Among 12 crystals that contain gallium, one is sought whose effective electron mass equals 0.31 mₑ within 0.03 mₑ. Each candidate is calculated in turn with PBEsol in Quantum ESPRESSO. Values of the band gap for the candidates are known from earlier calculations and are collected below.

```
candidate      structure  band gap (eV)
Ga4TeSeS2             Pm          1.146
Al2GaIn3As3P3         Cm          0.917
Ga3In3AsP5          P3m1          0.567
Zn2Al3GaO8          R-3m          3.568
LaGaO3              R-3c          3.708
AlGa4N5              R3m          2.031
ZnGa6SiN8          P-42m          1.695
Ga3SbP2            I-4m2          0.451
Ga3InO6               R3          2.120
Ga5As3P2              Cm          0.922
ScGaB2N4              Cm          1.962
ScAl2Ga3P6          P3m1          1.042
```

In earlier results for crystals that contain gallium, those with a larger band gap mostly had a larger effective electron mass. The search relies on this trend when choosing candidates.

1. The search begins with Ga5As3P2, and the calculation gives 0.06 mₑ.
2. The result lies below the target, so the search turns to AlGa4N5, whose band gap of 2.031 eV is larger. Its calculated value is 0.19 mₑ.
3. Because the last result is too low, the search moves to a crystal with a larger band gap, namely Ga3InO6 (2.120 eV). The result is 0.20 mₑ.
4. This is too low, so the next candidate should have a larger band gap: Zn2Al3GaO8, with 3.568 eV. It gives 0.32 mₑ.

Since this result is within the tolerance of the target value, the search among the candidates is complete.